A crystal with a chosen minimum direct gap from among crystals that contain germanium

The task is to find one of 14 crystals that contain germanium whose minimum direct gap is 0.336 eV, within 0.040 eV. The minimum direct gap is obtained from calculations with LDA in PySCF 2.15.1, made for a single candidate at a time. The crystal structures used here had been relaxed beforehand with r2SCAN+rVV10. For guidance we have the mean atomic mass of each candidate, which is known in advance and given in the following table.

```
candidate	structure	mean atomic mass (u)
Ge2BiSb3Te8	Pm	124.3
Ge2P2Te5	P-3m1	93.9
Ge2TeSe	Pmc2_1	88.0
Ge4TeSe3	P2_1/m	81.9
Ge4TeSe3	Pm	81.9
GeBi3SbS7	P3m1	87.1
GeBi3SbSe7	P3m1	114.5
GeSb2Se4	R3m	90.3
GeSnO2	P4mm	55.8
GeSnS2	P4mm	63.9
GeH4	C2/c	15.3
ScGe2SbTe5	P3m1	105.6
GeSnS4	P-3m1	53.3
Ge4SnTe4Se	R3m	99.9
```

Earlier results for crystals that contain germanium show that those with a higher mean atomic mass mostly have a smaller minimum direct gap. This guides the choice among the candidates.

The first candidate is GeH4, whose minimum direct gap comes out as 1.245 eV.

This is too high, so a crystal with a higher mean atomic mass comes next: GeSnS2, whose mean atomic mass is 63.9 u. It gives 0.545 eV.

The value is above the target, and the next candidate is therefore Ge4TeSe3 (P2_1/m), whose mean atomic mass of 81.9 u is higher. Its result is 0.642 eV.

Contrary to the rule of thumb, Ge4TeSe3 (P2_1/m) takes the result further from the target, which shows that the mean atomic mass is not the only factor at work. We continue the search all the same. As the last result is too high, we move to Ge4SnTe4Se, whose mean atomic mass is higher at 99.9 u, and obtain 0.612 eV.

Being too high, this points towards a higher mean atomic mass. The candidate Ge2BiSb3Te8, with a mean atomic mass of 124.3 u, gives 0.331 eV.

With this value inside the tolerance, the crystal in question has been found.